The aim is to find, among 12 crystals that contain sulfur, a crystal whose density equals 4.07 g/cm³ to within 0.20 g/cm³. Candidates are evaluated successively by WC calculations with GPAW.

The table below lists the previously known mean atomic mass of each candidate.

| candidate | structure | mean atomic mass (u) |
|---|---|---|
| Zn6SeS5 | P3m1 | 52.63 |
| LiAlS2 | P3m1 | 24.51 |
| K2S | antifluorite | 36.75 |
| Zn3CdS4 | P3m1 | 54.60 |
| Mg6SeS5 | P3m1 | 32.09 |
| LiSbS2 | P4/mmm | 48.21 |
| MgZnS2 | P-4m2 | 38.45 |
| MgCdSeS | P3m1 | 61.94 |
| NbS | NiAs type | 62.48 |
| Cd6SeS5 | P3m1 | 76.14 |
| Hg6SeS5 | P3m1 | 120.23 |
| CsInS2 | I4/mcm | 77.96 |

For crystals that contain sulfur, prior data suggest that the mean atomic mass and the density rise together: a higher mean atomic mass mostly coincides with a higher density. This relation is used to guide the search. The first candidate is Hg6SeS5, with a calculated density of 7.61 g/cm³. This result is too high, so a crystal with a lower mean atomic mass is chosen next: NbS, with a mean atomic mass of 62.48 u. It gives 6.73 g/cm³. With the result too high, Mg6SeS5 is selected for its lower mean atomic mass (32.09 u). Its calculated value is 2.30 g/cm³. The linear estimate based on the preceding two results gives a mean atomic mass of roughly 44.23 u. We therefore calculate LiSbS2 (48.21 u), the closest remaining candidate, and obtain 4.10 g/cm³. Accordingly, this is the crystal in question, and the search ends here.